## Screening crystals of space group Fm-3m for a target longitudinal speed of sound

Among 9 crystals of space group Fm-3m, one with a longitudinal speed of sound of 2.1 km/s, within 0.1 km/s, is sought. Calculations use MACE-MPA-0 in MACE, one candidate per run.

The table lists the mean nearest-neighbour distance of every candidate, taken from earlier calculations.

```
candidate,mean nearest-neighbour distance (Å)
NaNdZr2O6,2.2471
Li6NiCl8,2.5073
Cs2PbCl6,2.8627
Mg7Nb,3.1149
K2TaAsO6,2.0743
GaPt7,2.7963
Mg2Sc6O,2.4604
Ca2HfGeO6,2.0834
K2NbBiO6,2.2132
```

Among crystals of space group Fm-3m, a larger mean nearest-neighbour distance has mostly gone with a lower longitudinal speed of sound in earlier results. The search uses this to choose candidates. Mg2Sc6O is calculated first and gives 6.2 km/s. To bring the value down, Cs2PbCl6 (mean nearest-neighbour distance 2.8627 Å, so larger) is tried: 2.1 km/s. The target is met within the tolerance, and this crystal ends the search.